### Crystals that contain scandium: screening by formation energy

Target: a formation energy of -0.4951 eV/atom ± 0.0900 eV/atom, sought among 9 crystals that contain scandium. Each candidate is a separate r2SCAN calculation in GPAW 26.7.0. For each candidate, the volume per atom is already known from earlier calculations and is given here.

```
candidate     structure  volume per atom (Å³)
Ba2ScNbO6         Fm-3m                14.000
ScNi2Sn         Heusler                14.979
ScN           rock salt                11.380
ScTi2AgO6         I-42m                10.818
ScInN2           P4/mmm                12.056
MgScGa     half-Heusler                22.459
YScIn2N4           P4mm                12.864
Li2YScS4           C2/m                19.246
Sc2InBN4           P3m1                12.795
```

For crystals that contain scandium, earlier results link a larger volume per atom to a higher formation energy in most cases, so candidates were chosen with this in mind.

YScIn2N4 is calculated first and gives -0.9687 eV/atom. With the result too low, the next choice is ScNi2Sn, which has a larger volume per atom (14.979 Å³). The calculation gives -0.5430 eV/atom. As this is close enough to the target of -0.4951 eV/atom, no further crystals were examined.